The uniaxial stress of Cd5Te2SeS2 (I-4m2) is to be brought to 0.322 GPa, within 0.060 GPa, by choice of the strain along [001] under uniaxial stress. Runs at several settings are calculated with PBE in VASP. The runs are restricted to -2.4, -1.2, +1.2 and +2.4 %.

A first run at +2.4 % gives 0.605 GPa. Because more stretching needs more tensile stress, a value that is too high indicates on which side the next setting should lie. The setting +1.2 % was taken and yielded 0.292 GPa. 0.292 GPa at +1.2 % is within the tolerance, so the target is met. Between the runs, interpolation gives about +1.32 % for exactly 0.322 GPa.